The question here is at which strain along [0001] under uniaxial stress the band gap of AlAgO2 (R-3m) reaches 1.79 eV, within 0.02 eV. It is answered with PBE calculations in FLEUR. Before these calculations, each structure was relaxed with PBEsol. For this question the available runs cover -3.6, -2.4, -1.2 and 0 % only.

The first run, at 0 %, gives 1.56 eV.

The opening run sat at the end of the available range and fell short of the target. Only one direction is left to try, so −2.4 % follows, with a result of 1.79 eV. This meets the target of 1.79 eV within the tolerance, and the search is complete.